Which crystal should we pick? The candidates are 15 crystals of space group P3m1 that contain germanium. The goal is a maximum zone-centre phonon frequency without LO shift of 346.56 cm⁻¹, within 20.00 cm⁻¹. We compute the maximum zone-centre phonon frequency without LO shift of each candidate separately, with MACE-MPA-0 in MACE 0.3.16.

Earlier calculations give the mean nearest-neighbour distance of each candidate. They are listed below.

| candidate | mean nearest-neighbour distance (Å) |
|---|---|
| MgGeSbN | 2.1416 |
| SiGe2Pb3 | 2.7160 |
| Ge7Sn2Pb3 | 2.6290 |
| TiCo6Si3Ge3 | 2.3917 |
| NbSi3Ge2C2 | 2.1210 |
| Ni6Ru2Si3Ge | 2.3950 |
| Ge7Sn | 2.5012 |
| Ge11C | 2.3534 |
| MgGeAsN | 2.0710 |
| Ge2SnTeSe2 | 2.7928 |
| V3Ge2Sn2C3 | 2.0827 |
| Ni7Si2Ge2 | 2.3362 |
| MgCd2GeO4 | 2.0507 |
| Ge7Sn2C3 | 2.1591 |
| Mg4HfGeO8 | 1.9206 |

Among crystals of space group P3m1 that contain germanium, a larger mean nearest-neighbour distance mostly goes with a lower maximum zone-centre phonon frequency without LO shift. This guides our choice.

We begin with MgGeAsN. Its calculated maximum zone-centre phonon frequency without LO shift is 638.51 cm⁻¹. Since the value exceeds the target, the next candidate should have a larger mean nearest-neighbour distance. This is Ge7Sn, at 2.5012 Å, which yields 261.95 cm⁻¹. Fit a straight line to the last two points. The target falls at a mean nearest-neighbour distance of roughly 2.4045 Å. We pick Ni6Ru2Si3Ge (2.3950 Å), the nearest one left. We get 346.01 cm⁻¹. This crystal is the one we were looking for.